## Finding the biaxial strain in the (0001) plane that gives Cd2TeSe (P3m1) the wanted mean nearest-neighbour distance

This page tracks a search: what biaxial strain in the (0001) plane brings the mean nearest-neighbour distance of Cd2TeSe (P3m1) to 2.759 Å, to within 0.001 Å? The calculations use SevenNet-l3i5 in SevenNet. We pick the answer from 0, +0.75, +1.5 and +2.25 %, because those are the only settings we can run.

Our first run uses 0 % and returns 2.738 Å. The current value is too low. Physics tells us that stretching a crystal usually moves its atoms apart. On that basis we pick +0.75 % next and get 2.745 Å. The linear estimate from the last two runs points to about +2.25 %, so we run the nearest setting, +2.25 %, and get 2.758 Å. That is within the tolerance, so no further runs are needed.